Which of these 9 films that contain germanium has a work function of 4.52 eV, give or take 0.07 eV? We go through them one by one, computing the work function with r2SCAN in VASP 6.6.1.

The earlier calculations give us the mean nearest-neighbour distance of every candidate, as the table shows:

```
candidate	crystal structure	film	mean nearest-neighbour distance (Å)
VWSi2Ge2(110)	P4/mmm	4.6 Å	2.5203
PtIrSiGe(010)	Pmn2_1	11.0 Å	2.4399
PtGe(100)	Pnma	11.5 Å	2.4760
Na6ZnGe2(010)	C2/m	7.8 Å	2.7672
Co2SiGe(001)	P2_1	4.5 Å	2.2738
Ni2SiGe(010)	Pmc2_1	11.3 Å	2.2803
HfTiSiGe(010)	P2_1/m	5.5 Å	2.5346
Ti2Ni2SiGe(010)	P2_1/m	3.7 Å	2.3489
LaScGe(100)	I4/mmm	4.3 Å	2.8369
```

What guides the choice is a trend in earlier results for films that contain germanium: where the mean nearest-neighbour distance is larger, the work function is mostly smaller.

First up is HfTiSiGe(010), which gives 3.97 eV. We're below the target, so we pick Ti2Ni2SiGe(010), whose mean nearest-neighbour distance of 2.3489 Å is smaller. That gives 4.48 eV. With that result, close to 4.52 eV, this crystal is the one the search was looking for.